Matching a wanted surface energy within a set of films with (11-20) faces

The target is a surface energy of 0.88 J/m², within 0.07 J/m². There are 15 films with (11-20) faces to choose from. Each is calculated in turn with PET-MAD-S 1.6 in UPET 0.3.1.

Earlier calculations report the mean nearest-neighbour distance for all candidates. The values are collected in the following table.

| candidate | crystal structure | film | mean nearest-neighbour distance (Å) |
|---|---|---|---|
| CuPt(11-20) | R-3m | 6.8 Å | 2.560 |
| Na3Ag2Cl5(11-20) | R-3m | 8.1 Å | 2.665 |
| Ga2InAs3(11-20) | P3m1 | 6.2 Å | 2.473 |
| Si3Ge2C(11-20) | P3m1 | 5.4 Å | 2.126 |
| AlCu(11-20) | WC type | 4.1 Å | 2.453 |
| B4PN3(11-20) | P3m1 | 4.0 Å | 1.540 |
| LuYO3(11-20) | P6_3/mmc | 3.6 Å | 2.104 |
| ZnSnO3(11-20) | R3c | 5.4 Å | 1.954 |
| LiAgCl2(11-20) | R-3m | 7.4 Å | 2.456 |
| CdHg2Te2S(11-20) | P3m1 | 6.8 Å | 2.661 |
| LuMg(11-20) | WC type | 8.2 Å | 3.229 |
| MoN(11-20) | P6_3/mmc | 7.1 Å | 2.085 |
| ScTlSe2(11-20) | R-3m | 7.8 Å | 2.743 |
| AlInO3(11-20) | R3c | 10.4 Å | 1.906 |
| AuPdSn2(11-20) | P-3m1 | 6.4 Å | 2.708 |

Among films with (11-20) faces, a larger mean nearest-neighbour distance mostly goes with a lower surface energy. This follows from earlier results and guides the search.

First, AlInO3(11-20) is calculated. The result is 1.53 J/m².

Since the value is too high, we move to a larger mean nearest-neighbour distance. The candidate is AlCu(11-20) (2.453 Å), which gives 1.49 J/m².

This is too high, so the next candidate has a larger mean nearest-neighbour distance: AuPdSn2(11-20), with 2.708 Å. It gives 0.88 J/m².

The target of 0.88 J/m² is met by AuPdSn2(11-20), with 0.88 J/m², after three runs.